## Adjustment of biaxial strain in the (0001) plane to set the density of TaNbAg2O6 (R3)

The biaxial strain in the (0001) plane is sought at which TaNbAg2O6 (R3) has a density of 7.94 g/cm³, with a tolerance of 0.01 g/cm³. Calculations with PET-MAD-S 1.6 in UPET decide the question. Calculations are available only at the following settings: 0, +1.2, +2.4 and +3.6 %.

Run 1: at 0 %, result 8.04 g/cm³. It is known that stretching a crystal usually lowers its density. With the present value too high, the next run uses +2.4 % and gives 7.84 g/cm³. The linear estimate based on the last two runs is +1.2 %. At +1.2 %, the nearest setting available, the result is 7.94 g/cm³. The result lies within the tolerance, so the search ends here.